Finding a wanted maximum zone-centre phonon frequency without LO shift among crystals that contain lutetium

We search 10 crystals that contain lutetium for one with a maximum zone-centre phonon frequency without LO shift of 747.64 cm⁻¹ to within 20.00 cm⁻¹, running SevenNet-0 calculations in SevenNet one candidate at a time. From earlier calculations we already know the mean nearest-neighbour distance of each candidate:

| candidate | mean nearest-neighbour distance (Å) |
|---|---|
| LaLuPCl (R3m) | 2.773 |
| LuAg2RuO4 (C2/m) | 2.111 |
| Lu2ScAlO6 (R3) | 2.015 |
| LuYAl2O6 (Pmma) | 1.968 |
| Lu2GaPt8Sb (R3m) | 2.784 |
| LaLu5Al2O12 (Cm) | 1.980 |
| LaLuSc2O6 (R32) | 2.129 |
| Cs2LuTa2O8 (P4/mmm) | 2.294 |
| LuIn3 (Cu3Au type) | 3.265 |
| LuNbO4 (P-4m2) | 2.109 |

Among crystals that contain lutetium, a larger mean nearest-neighbour distance has mostly gone with a lower maximum zone-centre phonon frequency without LO shift in earlier results, which helps us decide what to try.

First up is Lu2ScAlO6. Its maximum zone-centre phonon frequency without LO shift is 644.49 cm⁻¹. Since the result is below the target, we pick a crystal with a smaller mean nearest-neighbour distance, namely LuYAl2O6 (1.968 Å). It gives 742.82 cm⁻¹. With this result within the tolerance, we have found our crystal after two runs in total.